### Matching a target electron affinity in CdS (wurtzite) through the thickness of a film with (11-20) faces

Using HSE06@PBE in GPAW 26.7.0, I searched for the thickness of a film with (11-20) faces at which CdS (wurtzite) has an electron affinity of 3.532 eV, within 0.030 eV. For the structures themselves, a prior relaxation with PBEsol was used. Keep in mind that calculations could only be done for 4.1, 6.2, 8.3 and 10.3 Å.

First try: 6.2 Å, which gives 3.763 eV. That is too high, and one run doesn't show which way to go, so the second run is at 4.1 Å. It gives 3.522 eV. That is within tolerance of the target, so the search stops here.